### Target Grüneisen parameter across crystals of space group P4_2/mnm

This search looks for a Grüneisen parameter of 0.57, within 0.01, among 8 crystals of space group P4_2/mnm, calculating one candidate at a time with r2SCAN in VASP. Earlier calculations give the shear modulus of each candidate:

| candidate | shear modulus (GPa) |
|---|---|
| GaP | 42.27 |
| CdO | 11.90 |
| AlN | 108.16 |
| GaN | 89.02 |
| Ge | 38.18 |
| BeO | 138.22 |
| InP | 23.69 |
| AlAs | 23.21 |

In earlier results for crystals of space group P4_2/mnm, those with a higher shear modulus mostly have a larger Grüneisen parameter. The choice of candidate follows this trend.

For GaP, the first candidate, the Grüneisen parameter comes out as 0.65. Too high, so the search moves to a lower shear modulus and takes AlAs (23.21 GPa), which yields 0.55. Linear estimate: a shear modulus of about 27.02 GPa. Nearest remaining candidate: InP, at 23.69 GPa, giving 0.57. The target is met by InP, at 0.57, after three runs.